Tuning the density of SrCdF4 (R-3m) by pressure

We search for the pressure that brings the density of SrCdF4 (R-3m) to 5.677 g/cm³, with a tolerance of 0.030 g/cm³. Each run uses PBEsol in VASP. The calculations can be set up for the following settings and no others: 0, 4, 8 and 12 GPa.

The search begins at 0 GPa, with a result of 5.269 g/cm³.

It is known that pressure raises the density. The value so far is too low, so the next run uses 8 GPa, with a result of 5.678 g/cm³.

The value is close enough to the target, so the search ends after two runs.

Interpolated between the runs, 5.677 g/cm³ corresponds to about 7.98 GPa.